### A crystal with a target Debye temperature among crystals of space group I-4m2

The question is which of 11 crystals of space group I-4m2 has a Debye temperature within 20 K of 386 K. Calculations with MACE-MPA-0 in MACE are made for one candidate after another. For each candidate, the volume per atom is available from earlier calculations. The table that follows gives these values.

| candidate | volume per atom (Å³) |
|---|---|
| Si2Ge3Sn | 23.873 |
| HfNbSi2O8 | 10.984 |
| LuNbSi2O8 | 11.170 |
| GaIn4As4P | 27.899 |
| MgScSe2I | 30.291 |
| Ga3AsP2 | 21.766 |
| TiMoN | 12.201 |
| In2CuAsSe2 | 26.858 |
| Al4GaAs3P2 | 22.318 |
| Zn3Te2S | 26.563 |
| In2CuBiSe2 | 29.671 |

Earlier results for crystals of space group I-4m2 show that those with a larger volume per atom mostly have a lower Debye temperature. This guides the choice of candidates.

The first candidate, Zn3Te2S, gives 229 K. A result that is too low calls for a smaller volume per atom. The candidate Al4GaAs3P2 has 22.318 Å³. It yields 393 K. The result meets the target of 386 K within the tolerance. This crystal is the one sought, and the search ends after two runs.